To find where the transverse strain of Bi2SeO2 (I4/mmm) comes to −0.24 %, within 0.05 %, we vary the strain along [100] under uniaxial stress and calculate each setting with r2SCAN0 in the unnamed code. We can compute the crystal only at -1.5, -0.75, +0.75 and +1.5 %.

The first run, at −0.75 %, gives 0.23 %. So far the result is too high, and physics points the way: a crystal that is stretched in one direction usually shrinks across it. The search therefore tries +0.75 % and obtains −0.22 %. That meets the target of −0.24 % within the tolerance, so no further runs are needed.